Here's the question. We have 11 crystals of space group P-3m1. Which one has a volume per atom of 27.7 Å³, within 0.7 Å³? We calculate the volume per atom with PBEsol in Quantum ESPRESSO 7.5, one candidate at a time. We don't have to calculate the mean atomic mass. It's already known for every candidate:

\begin{tabular}{lr}
\hline
candidate & mean atomic mass (u) \\
\hline
ZnCd2O3 & 56 \\
Li2ZrN2 & 27 \\
Ba3ZnCd2 & 117 \\
SrCd2As2 & 92 \\
Li2TiN2 & 18 \\
AlIn2P3 & 58 \\
Li2HfN2 & 44 \\
CoCuSn2 & 90 \\
La2ScIn9 & 113 \\
Y2CuAgO4 & 52 \\
Si5C & 25 \\
\hline
\end{tabular}

For crystals of space group P-3m1, a higher mean atomic mass mostly goes with a larger volume per atom. That is what earlier results show. So it guides our choice.

First candidate: CoCuSn2. Result: 17.2 Å³. That's below the target. We go for a higher mean atomic mass: Ba3ZnCd2, with 117 u. Result: 34.6 Å³. The straight line through the last two results hits the target near 106 u in mean atomic mass. Of the crystals left, La2ScIn9 is nearest, with 113 u. It comes out at 24.8 Å³. So the search ends without a match. From what we have seen, and from the rule we used, the right crystal would have its mean atomic mass between 113 u and 117 u. No remaining candidate has that. The closest was La2ScIn9, with 24.8 Å³.